Among 14 films with (001) faces, we look for one whose surface energy equals 0.635 J/m² to within 0.070 J/m². The surface energy is calculated with MACE-MPA-0+D3(BJ) in MACE 0.3.16, one candidate after another.

The table below gives the mean nearest-neighbour distance of every candidate, taken from earlier calculations.

```
candidate     crystal structure    film  mean nearest-neighbour distance (Å)
GeO2(001)              P4_12_12   7.2 Å                               1.7271
TaAlO4(001)                P2/c   7.4 Å                               1.8740
Na4IrO4(001)               I4/m   4.7 Å                               2.0741
MgHf2O5(001)               Cmcm  10.5 Å                               1.9728
GeN2(001)                  Pa-3  11.7 Å                               1.6544
Cd2P3I(001)                C2/c  14.7 Å                               2.4761
PtI2(001)                P2_1/c  13.4 Å                               2.6164
W2MoSi6(001)               C222  13.2 Å                               2.5250
KCl(001)              rock salt  12.5 Å                               3.1393
ScInN2(001)            I4_1/amd   4.5 Å                               2.1935
PtSnS(001)                P2_13   6.1 Å                               2.4232
LiBeAs(001)              P4/nmm  12.1 Å                               2.4204
YTaO4(001)               P2_1/c   3.8 Å                               1.9549
RbAuTe(001)                Pmma   7.2 Å                               2.9787
```

For films with (001) faces, earlier results suggest that the mean nearest-neighbour distance and the surface energy tend to move in opposite directions: a larger mean nearest-neighbour distance mostly comes with a lower surface energy. This helps us choose among the candidates.

Our first choice is Na4IrO4(001), for which we obtain 0.754 J/m². As the last result is too high, we pick ScInN2(001), whose mean nearest-neighbour distance of 2.1935 Å is larger, and find 1.397 J/m². Against the rule of thumb, the result for ScInN2(001) moved away from the target, so the mean nearest-neighbour distance alone does not settle the matter. We proceed with the next step. Since the result is too high, PtI2(001) comes next. Its mean nearest-neighbour distance of 2.6164 Å is larger. The calculation gives 0.623 J/m². With this result inside the tolerance, we have found the crystal we were looking for.